## BeSe (zinc blende): determination of the pressure that yields a target Poisson's ratio

The pressure at which the Poisson's ratio of BeSe (zinc blende) equals 0.274 within 0.003 is sought. Calculations are carried out with PBEsol in Quantum ESPRESSO 7.5. Runs are possible at the following settings only: 0, 4, 8 and 12 GPa.

Starting at 0 GPa, the first result is 0.226.

Because the first run was placed at the end of the available range and its value was too low, the search is restricted to the settings on one side. The next run uses 8 GPa, and 0.272 is obtained.

The target is thereby met within the tolerance, so no further runs are made.